An electron affinity of 4.794 eV is wanted, within 0.200 eV. The candidates are 13 films with (100) faces. Each is calculated in turn, with HSE06@PBE in GPAW 26.7.0. Relaxation of the structures was done beforehand, with LDA. The band gap of each candidate is known from earlier calculations. The values are listed below.

| candidate | crystal structure | film | band gap (eV) |
|---|---|---|---|
| AlGaO3(100) | C2/m | 17.3 Å | 5.2 |
| NaAg2SbS4(100) | I-42m | 9.1 Å | 2.0 |
| Ga3InO6(100) | – | 12 Å, In at the surface | 3.9 |
| ZrSi3O8(100) | Cmmm | 8.9 Å | 4.0 |
| SnO2(100) | I4_1/amd | 8.0 Å | 3.3 |
| GeO2(100) | rutile | 6.6 Å | 4.2 |
| ZnHgF4(100) | – | 10 Å, F at the surface | 3.4 |
| Al3As2P(100) | I-4m2 | 3.9 Å | 2.7 |
| GaTlSe2(100) | I4/mcm | 7.8 Å | 1.3 |
| ZrHfO4(100) | Pmmn | 7.1 Å | 5.4 |
| SiO2(100) | P4_12_12 | 7.4 Å | 7.5 |
| MgGeN2(100) | Pna2_1 | 13.7 Å | 2.8 |
| RbGaBrF3(100) | – | 7 Å, Br at the surface | 5.5 |

The choice is guided by earlier results for films with (100) faces. In these, a larger band gap mostly went with a smaller electron affinity.

1. First, ZrHfO4(100) is calculated. The result is 1.484 eV.
2. Too low a value is found. Next comes GaTlSe2(100), whose band gap is smaller, at 1.3 eV. The result is 4.787 eV.

The crystal sought has therefore been found.